This section follows a search for the biaxial strain in the (001) plane at which the mean nearest-neighbour distance of Ga2O3 (C2/m) equals 1.852 Å within 0.001 Å, using PBEsol in VASP. The calculations can only be run at the following settings: -3, -2, -1 and 0 %.

At 0 %, the starting point, the result is 1.868 Å. Our current result is too high. We know from physics that stretching a crystal usually moves its atoms apart. This points to -2 % as the next setting, and the calculation gives 1.857 Å. A linear estimate based on the last two runs places the target at roughly -2.9 %. At -3 %, the closest setting we can use, the result is 1.853 Å. With this value inside the tolerance, the search is complete after three runs.

The table below lists every run described above, in the order in which it was made.

| strain (%) | mean nearest-neighbour distance (Å) |
|---|---|
| 0 | 1.868 |
| -2 | 1.857 |
| -3 | 1.853 |